Which of 10 crystals of space group P-6m2 has an elastic constant C33 within 20.0 GPa of 587.1 GPa? Candidates are calculated one by one with PET-MAD-S 1.6 in UPET.

Earlier calculations provide the mean nearest-neighbour distance of all candidates. They are collected in the table below.

```
candidate,mean nearest-neighbour distance (Å)
SrCdSi,2.882
SnPbBi2,3.071
Na2NCl,2.341
La2BrNF2,2.539
Ti4AlSbC2,2.321
BaInPt,2.995
Sc2AgSiN4,1.971
Li2AgSbO4,2.054
TiW2CN2,2.161
Cs3BrCl2,3.524
```

The candidates are crystals of space group P-6m2. For such crystals of space group P-6m2, earlier results link a larger mean nearest-neighbour distance with a lower elastic constant C33 in most cases. The choice relies on this link. For the first candidate, Cs3BrCl2, the elastic constant C33 comes out as 27.3 GPa. Since the value is below the target, a crystal with a smaller mean nearest-neighbour distance is chosen next. This is TiW2CN2 (2.161 Å), which gives 658.2 GPa. Fitting a straight line to the last two points gives a target mean nearest-neighbour distance near 2.315 Å. Ti4AlSbC2, with 2.321 Å, is the nearest candidate left and gives 284.7 GPa. Result of the search: no match. To meet the target of 587.1 GPa, the wanted crystal should have a mean nearest-neighbour distance between 2.161 Å and 2.321 Å, judging from the computed values and the rule used to choose candidates. No untried candidate lies in this range. The best result was 658.2 GPa, for TiW2CN2.